## Searching crystals that contain platinum for a target maximum atomic spin moment

We calculate the maximum atomic spin moment of 8 crystals that contain platinum one after another, with PBEsol in VASP 6.6.1, until one lands within 0.040 μB of 3.985 μB. The table lists the mean nearest-neighbour distance of every candidate, taken from earlier calculations.

| candidate | mean nearest-neighbour distance (Å) |
|---|---|
| Mn2CdPtSb2 (Cm) | 2.66 |
| MnFe3Pt2 (P4/mmm) | 2.60 |
| MnCoPdPt (P4mm) | 2.63 |
| Fe3Co4Pt (Cmmm) | 2.42 |
| MnFe9PdPt (Pm) | 2.45 |
| MnCoPt (I4mm) | 2.47 |
| Mn2Ni5Pt (P4/mmm) | 2.49 |
| CrPtO2 (C2/m) | 1.97 |

Earlier results on crystals that contain platinum guide the selection. Where the mean nearest-neighbour distance is larger, the maximum atomic spin moment is mostly larger as well.

1. We start with Fe3Co4Pt. Its maximum atomic spin moment comes out as 2.735 μB.
2. That is too low, so the next candidate has a larger mean nearest-neighbour distance: MnCoPdPt, at 2.63 Å. It gives 3.634 μB.
3. Since the value is too low, we choose Mn2CdPtSb2, whose mean nearest-neighbour distance is larger at 2.66 Å. Its result is 3.998 μB.

That is within the tolerance, so this crystal is the one sought. The search stops here.